Calculations with r2SCAN, performed in VASP for one candidate at a time, are used to find which of 15 crystals of space group P-3m1 that contain silicon has a mean nearest-neighbour distance of 2.31 Å to within 0.04 Å.

The candidates are listed below together with their mean atomic mass, which is known beforehand.

\begin{tabular}{lr}
\hline
candidate & mean atomic mass (u) \\
\hline
ZrSiO4 & 30.6 \\
SrAl2GaSi & 47.9 \\
Rb2PtSi2 & 84.4 \\
AlCo2Si2 & 40.2 \\
Si5Ge & 35.5 \\
Ta4V6SiSn & 98.0 \\
TiSiO4 & 23.3 \\
CeCuSiH & 58.2 \\
HfSiO4 & 45.1 \\
SiGe & 50.4 \\
SnSiO4 & 35.1 \\
CoNi2Si6 & 38.3 \\
SiGe3 & 61.5 \\
Si2C & 22.7 \\
YAl2Si2 & 39.8 \\
\hline
\end{tabular}

Among crystals of space group P-3m1 that contain silicon, a higher mean atomic mass has in earlier results mostly gone with a larger mean nearest-neighbour distance, and the selection is guided accordingly.

The first calculation, for SrAl2GaSi, gives 2.69 Å.

The value is above the target. A lower mean atomic mass is therefore sought, and TiSiO4 (23.3 u) is calculated next, giving 1.69 Å.

A straight line through the last two results puts the target at a mean atomic mass of about 38.6 u. Of the remaining candidates, CoNi2Si6 comes closest, at 38.3 u, and gives 2.29 Å.

This crystal therefore meets the target of 2.31 Å, and the search concludes after three runs.